The aim is to establish the strain along [100] under uniaxial stress for which the mean nearest-neighbour distance of Ba3ZrTi2O9 (Amm2) lies within 0.002 Å of 2.122 Å. To this end, runs at several settings were made with PET-MAD-S 1.6 in UPET 0.3.1. It should be understood that results can be obtained solely at -3, -2, -1 and 0 %.

A first calculation at 0 % yields 2.130 Å. The next run uses -1 % and gives 2.122 Å. This setting was chosen because the value so far was too high, and stretching a crystal usually moves its atoms apart. This value lies within the tolerance, so no further runs are needed.